## Tuning the band gap of PaCl4 (I4_1/amd) through the thickness of a film with (001) faces

Which thickness of a film with (001) faces brings the band gap of PaCl4 (I4_1/amd) to 2.062 eV, give or take 0.004 eV? Runs with HSE06 in the unnamed code settle it. All geometries had first been relaxed with PBEsol, a different method from the one used here. The available runs cover 5.6, 7.5, 9.4 and 11.2 Å and nothing in between.

Starting from 5.6 Å, the calculation gives 1.781 eV.

The search began at one boundary of the settings, where the value proved too low. Moving to the only side left, it tries 7.5 Å and finds 2.054 eV.

That step went the right way but not far enough, so the next run goes further, to 11.2 Å. It gives 2.105 eV.

The target lies between the results at 7.5 Å and 11.2 Å, so the next run goes to 9.4 Å, between the two. It gives 2.064 eV.

The value meets the target of 2.062 eV within the tolerance. The search is complete after four runs.